Adjustment of pressure to obtain a prescribed lattice parameter c for TiSi2GeO8 (P3m1)

This section describes a search for the pressure that brings the lattice parameter c of TiSi2GeO8 (P3m1) to 9.00 Å, with a tolerance of 0.01 Å. All runs use PBEsol in Quantum ESPRESSO 7.5. No setting other than 0, 5, 10, 15 and 20 GPa can be used in a run.

The first run is made at 0 GPa and gives 9.22 Å. The value obtained so far is too high. Since pressure usually shortens the lattice parameters, the next run is made with 10 GPa, which gives 9.08 Å. A linear estimate places the target at about 15.7 GPa. Since 15 GPa is the nearest setting available, the next run is made there, with a result of 9.04 Å. The last two runs are joined by a straight line, which meets the target at roughly 20.0 GPa. A run at 20 GPa, the nearest available setting, yields 9.00 Å. The target is thereby met within the tolerance, so no further runs are made.

The runs described in this section are collected below in the sequence in which they were made.

\begin{tabular}{lr}
\hline
pressure (GPa) & c (Å) \\
\hline
0 & 9.22 \\
10 & 9.08 \\
15 & 9.04 \\
20 & 9.00 \\
\hline
\end{tabular}